Searching over biaxial strain in the (001) plane for a target band gap in TaNbAl2N4O2 (P1)

Using PBE in VASP, I searched for the biaxial strain in the (001) plane that brings the band gap of TaNbAl2N4O2 (P1) to 2.896 eV, within 0.007 eV. The settings are limited to -2, -1, 0, +1 and +2 %, so any run has to use one of them.

My first run was at 0 %. It gave 2.844 eV. The value is too low, and one run alone does not show the direction. A second run at -1 % gave 2.877 eV. The last two runs put the target at about -1.6 % on a straight line. At -2 %, the nearest available setting, I got 2.900 eV. Since this lies within the tolerance, no further runs were needed. The search took three runs in total.

I collect all the runs from this section in the following table, in the order in which they were made.

| strain (%) | band gap (eV) |
|---|---|
| 0 | 2.844 |
| -1 | 2.877 |
| -2 | 2.900 |